Tuning the mean nearest-neighbour distance of AlGa5N6 (Cm) by adjusting the biaxial strain in the (001) plane

We set out to find which biaxial strain in the (001) plane gives AlGa5N6 (Cm) a mean nearest-neighbour distance of 1.9070 Å, within 0.0020 Å, by calculating with PET-OMAD-S+D3(BJ) in UPET. Only certain settings are open to the calculations here, namely -3, -1.5, 0, +1.5 and +3 %.

At +3 %, the starting point, the result is 1.9348 Å. So far the value is too high. Since stretching a crystal usually moves its atoms apart, the next setting to try is +1.5 %, which gives 1.9269 Å. The last step went the right way but not far enough, so the next run is at -1.5 %, further on. It gives 1.9063 Å. That is within the tolerance, so the search stops here.